### A target density among crystals that contain copper

Which of these 14 crystals that contain copper has a density of 10.025 g/cm³, within 0.300 g/cm³? We calculate the density one candidate at a time with PET-OMat-S in UPET 0.3.1. The mean atomic mass of each candidate is already known and listed here.

| candidate | mean atomic mass (u) |
|---|---|
| Al2CuRh (Heusler) | 55.10 |
| MgCu5S6 (Cm) | 44.53 |
| Cu2AgPt (R-3m) | 107.51 |
| TiCuW2 (R3m) | 119.77 |
| Co2Ni3Cu2 (R3m) | 60.15 |
| Al2CoCu7 (Pm) | 55.77 |
| Mn2NiCuSb2 (R3m) | 79.27 |
| CuPdSn2 (P-3m1) | 101.85 |
| Co5CuS8 (F-43m) | 43.91 |
| Fe2Co3Cu3 (P-4m2) | 59.89 |
| Al5Cu3 (Pmm2) | 40.69 |
| CuW3 (Cu3Au type) | 153.77 |
| Ca2MnCuO6 (P4/mmm) | 29.46 |
| NiCuTe2 (R-3m) | 94.36 |

Among crystals that contain copper, a higher mean atomic mass has mostly gone with a higher density in earlier results. That guides which candidate we try.

The first candidate is Al5Cu3, and its density comes out as 4.727 g/cm³.

That is too low, so the next pick has a higher mean atomic mass: CuPdSn2, at 101.85 u. It gives 8.440 g/cm³.

The linear estimate from the last two results is a mean atomic mass of about 127.96 u. Of those left, TiCuW2 is nearest at 119.77 u: 12.730 g/cm³.

A straight line through the last two results puts the target at a mean atomic mass of about 108.47 u. The nearest remaining candidate is Cu2AgPt, at 107.51 u, and it gives 12.416 g/cm³.

Look at the interval first. The rule and the results put the wanted mean atomic mass between 101.85 u and 107.51 u. Then look at what is still untried: none of it lands in that interval. That leaves CuPdSn2 as the closest result, at 8.440 g/cm³, after four runs.